Finding a crystal among crystals of space group P3m1 that contain sulfur that has the wanted elastic constant C33

This entry follows a search through 12 crystals of space group P3m1 that contain sulfur for an elastic constant C33 of 131.82 GPa, within 2.00 GPa. Each candidate is calculated in turn with PET-MAD-S 1.6, using UPET. From earlier calculations, the candidates have the following values of mean nearest-neighbour distance:

```json
[
  {"candidate": "Hg4TeSe2S", "mean nearest-neighbour distance (Å)": 2.66},
  {"candidate": "Zn4TeS3", "mean nearest-neighbour distance (Å)": 2.37},
  {"candidate": "Cd4TeSe2S", "mean nearest-neighbour distance (Å)": 2.64},
  {"candidate": "Zn2BeS3", "mean nearest-neighbour distance (Å)": 2.21},
  {"candidate": "ZnCdSeS", "mean nearest-neighbour distance (Å)": 2.44},
  {"candidate": "Cd2SeS", "mean nearest-neighbour distance (Å)": 2.57},
  {"candidate": "MgZn6HgS8", "mean nearest-neighbour distance (Å)": 2.36},
  {"candidate": "InAuS2", "mean nearest-neighbour distance (Å)": 2.46},
  {"candidate": "Zn4TeSe2S", "mean nearest-neighbour distance (Å)": 2.44},
  {"candidate": "MgZn5Te5S", "mean nearest-neighbour distance (Å)": 2.58},
  {"candidate": "MgCu3Se2S2", "mean nearest-neighbour distance (Å)": 2.31},
  {"candidate": "Hg6Se5S", "mean nearest-neighbour distance (Å)": 2.66}
]
```

The choice is guided by earlier results for crystals of space group P3m1 that contain sulfur, where the elastic constant C33 is mostly lower when the mean nearest-neighbour distance is larger. Starting with MgZn5Te5S, we get 95.09 GPa. Too low. We move to a smaller mean nearest-neighbour distance and try Zn4TeS3 (2.37 Å), which gives 130.43 GPa. That fits, so the search stops with this crystal.